To settle which biaxial strain in the (110) plane yields an in-plane stress of -4.974 GPa for GaN (rock salt), within 0.900 GPa, a series of r2SCAN+rVV10 calculations was run in the unnamed plane-wave code. Runs are available at -1.5, -0.75, +0.75 and +1.5 % and at no other settings.

At +1.5 %, the opening run comes out at 8.281 GPa. So far the result is too high. Physics offers a guide here: more stretching needs more tensile stress. Following that hint, the next run uses +0.75 % and yields 4.253 GPa.

Fitting a straight line to the last two points puts the target near -0.97 %. At -0.75 %, the nearest setting available, the result is -4.480 GPa. That is within the tolerance, so the search ends there, after three runs.